Using r2SCAN+D3(BJ)-ATM in the unnamed code, we calculate the electronic permittivity of 12 crystals that contain titanium, one at a time, until we find one at 3.7 within 0.1. The atomic positions and cell shapes were relaxed in advance, using r2SCAN.

Earlier calculations provide the band gap of every candidate, as listed here.

\begin{tabular}{lrr}
\hline
candidate & structure & band gap (eV) \\
\hline
ZrTi3O8 & Pm & 3.4 \\
TiGeO4 & Cmmm & 1.7 \\
HfTi3O8 & C222 & 2.7 \\
TiSiO4 & Cmmm & 1.5 \\
Mg2TiGeO6 & C2/m & 2.7 \\
HfTiO4 & Pmc2\_1 & 3.2 \\
TiSiGeSnO8 & P1 & 4.0 \\
Sr2ZrTiO6 & I4/m & 3.1 \\
TiSi2GeO8 & C2 & 5.0 \\
Ti2SiGeO8 & Immm & 1.6 \\
Ti2SiGeO8 & C2 & 4.6 \\
TiSiO4 & F-43m & 4.6 \\
\hline
\end{tabular}

Earlier results for crystals that contain titanium show that those with a larger band gap mostly have a lower electronic permittivity. We use this to guide the choice among the candidates.

The search opens with TiSiGeSnO8, whose calculated electronic permittivity is 2.6. The value lies below the target, so we turn to Sr2ZrTiO6, whose band gap of 3.1 eV is smaller. It comes out at 4.8. A linear estimate from the last two results suggests a band gap of roughly 3.5 eV. ZrTi3O8, with 3.4 eV, is the nearest candidate left, and its result is 3.7. With that, this crystal meets the target of 3.7, and no further candidates need checking.